We searched for the biaxial strain in the (110) plane at which Ba2TiSnO6 (P4/mmm) had a mean nearest-neighbour distance of 2.162 Å, allowing a deviation of 0.001 Å. All runs used rigid-ion Morse in LAMMPS. We could only run calculations at -1, -0.5, 0, +0.5 and +1 %, so we limited the search to these settings.

We began with a run at 0 %, which gave 2.173 Å. We were too high at this stage. Since stretching a crystal usually moves its atoms apart, we moved to -0.5 %, on the side that should correct this. That run gave 2.167 Å. A linear estimate from the last two runs put the target near -0.92 %. We used -1 %, the closest setting we could take, and obtained 2.162 Å. This was within the tolerance, so the search stopped here.

The following table summarizes each run described above, from the first to the last.

```
strain (%)  mean nearest-neighbour distance (Å)
0                                         2.173
-0.5                                      2.167
-1                                        2.162
```